At which pressure does the band gap of Ba3Ti2SnO9 (Cmmm) come to 2.34 eV, within 0.01 eV? We determine this with PBE in Quantum ESPRESSO 7.5. The available settings are 0, 2.5, 5 and 10 GPa, and no others.

The search begins at 0 GPa, where the result is 2.26 eV. A first result below the target at the outermost setting leaves only one direction open. The search therefore turns to 2.5 GPa and finds 2.30 eV. The last two runs, joined by a straight line, point to about 5.0 GPa. At 5 GPa, the nearest available setting, the result is 2.35 eV. The value falls within the tolerance, and the search concludes here.

For reference, the table below collects every run from the preceding paragraphs in chronological order.

```
pressure (GPa)  band gap (eV)
0                        2.26
2.5                      2.30
5                        2.35
```